**A search over crystals that contain chlorine for a chosen band gap**

Here the question is which crystal among 13 crystals that contain chlorine reaches a band gap of 4.9 eV, within 0.2 eV. We calculate the band gap candidate by candidate with r2SCAN+D4 in the unnamed plane-wave code.

Below you find the mean atomic mass of each candidate, taken as known before the search starts.

```
candidate  structure  mean atomic mass (u)
CuCl2           C2/m                 44.82
WCl6             R-3                 56.65
CaCl2       P4_2/mnm                 36.99
MgCl2           R-3m                 31.74
AlCl3           C2/m                 33.33
CsCl       CsCl type                 84.18
ScCl3            R-3                 37.83
NiCl2           R-3m                 43.20
NaCl       CsCl type                 29.22
CrCl2           Pnnm                 40.97
WCl4            C2/m                 65.13
KCl        rock salt                 37.27
ZrCl2            R3m                 54.04
```

Since earlier results for crystals that contain chlorine show that those with a higher mean atomic mass mostly have a smaller band gap, we let the mean atomic mass guide our choice.

1. We begin the search with CuCl2, obtaining a band gap of 0.7 eV.
2. The result lies below the target. Following the rule of thumb, we pick a crystal whose mean atomic mass is lower, namely NaCl (29.22 u), and obtain 5.0 eV.

This crystal is therefore the one we were looking for, and the search ends here.